### Choice of pressure for a target lattice parameter c in CuAu (P4/mmm)

For CuAu (P4/mmm), the lattice parameter c is to be brought to 3.5217 Å, within 0.0050 Å, by choice of pressure. Each run is a calculation with r2SCAN in VASP 6.6.1. Admissible settings: 0, 3, 6, 9 and 12 GPa. No intermediate values can be computed.

A first calculation at 0 GPa returns 3.5721 Å.

The current result is too high. It is known that pressure usually shortens the lattice parameters. The search therefore moves to 3 GPa, which yields 3.5459 Å.

From the last two runs, a straight line puts the target near 5.8 GPa. Taking the closest setting, 6 GPa, gives 3.5226 Å.

The deviation from the target 3.5217 Å is within the tolerance. The search ends here.